Among 8 crystals of three elements, one is wanted with a band gap of 1.5 eV, give or take 0.1 eV. The band gap comes from PBE calculations in PySCF 2.15.1, run for one candidate at a time.

Below is the mean atomic mass of each candidate, known beforehand.

```
candidate	mean atomic mass (u)
Si3GeO8 (P2/m)	23.74
Zn3CdO4 (P3m1)	46.57
ScGaN2 (Pmmn)	35.67
ZnHg2Te3 (C2)	141.56
Ag3Pd3Sn2 (Pmm2)	110.04
Si2GeSn3 (P3m1)	80.82
Zn3CdSe4 (Amm2)	78.05
La2ZnAu (P4/mmm)	135.04
```

In earlier results for crystals of three elements, the ones with a higher mean atomic mass mostly had a smaller band gap. This serves as a guide for the search.

A first calculation for Zn3CdO4 yields a band gap of 0.2 eV. That is below the target. Next comes Si3GeO8, with a lower mean atomic mass of 23.74 u, and it gives 3.2 eV. A linear estimate based on the last two results gives a mean atomic mass of about 36.68 u. Since ScGaN2 is nearest among those left, at 35.67 u, it is calculated next and gives 1.5 eV. That matches 1.5 eV within the tolerance, so this crystal is the one sought, found after three runs.